Which biaxial strain in the (0001) plane gives Mo2Se3S (P-3m1) a density of 6.84 g/cm³, within 0.02 g/cm³? We find out by calculation with PBE+D3(BJ) in VASP. Runs are available only at -1.6, -0.8, 0, +0.8 and +1.6 %.

The search starts at 0 %, which gives 6.68 g/cm³. So far the value is too low. We know that stretching a crystal usually lowers its density. The search therefore moves to -1.6 %. The result is 6.85 g/cm³. That result is close enough to the target of 6.84 g/cm³. The search stops here. Exactly 6.84 g/cm³ would correspond to about -1.506 %, interpolated between the runs.